GdN (rock salt): reaching a target mean nearest-neighbour distance by varying the thickness of a film with (001) faces

We want to find the thickness of a film with (001) faces at which the mean nearest-neighbour distance of GdN (rock salt) reaches 2.3408 Å, within 0.0080 Å. To answer this, we run PBEsol calculations in VASP. Only the following settings can be computed: 4.9, 9.8, 14.8 and 19.7 Å.

The first run, at 14.8 Å, gives 2.3782 Å. We are too high so far, but one point alone does not show the direction. A run at 19.7 Å gives 2.3997 Å. We moved the wrong way, and the next run is at 4.9 Å, on the other side. It yields 2.2441 Å. With the target between the results at 4.9 Å and 14.8 Å, the next setting is 9.8 Å, which lies between them. There the value is 2.3379 Å. That lies close enough to the target of 2.3408 Å, and the search is complete after four runs.